**Adjusting the volume per atom of RbF (rock salt) by varying the share of F replaced by Cl**

The question is at which share of F replaced by Cl the volume per atom of RbF (rock salt) reaches 23.19 Å³, within 0.60 Å³. Calculations with PBE+D3 in SIESTA provide the answer. Only the settings 0, 25, 50 and 75 % can be examined, as the runs are restricted to these values.

Starting at 25 %, the calculation gives 27.61 Å³.

To learn how the value responds, a second run at 75 % follows the first, too high, result. It gives 34.50 Å³.

The last step went in the wrong direction, so the next calculation is made on the other side, at 0 %. It gives 23.08 Å³.

This is close enough to the target of 23.19 Å³, and the search ended after three runs.

Interpolated between the runs, the setting for exactly 23.19 Å³ lies at about 0.6 %.

The runs described above are listed in the following table in the order in which they were carried out.

```
share replaced (%)  volume per atom (Å³)
25                                 27.61
75                                 34.50
0                                  23.08
```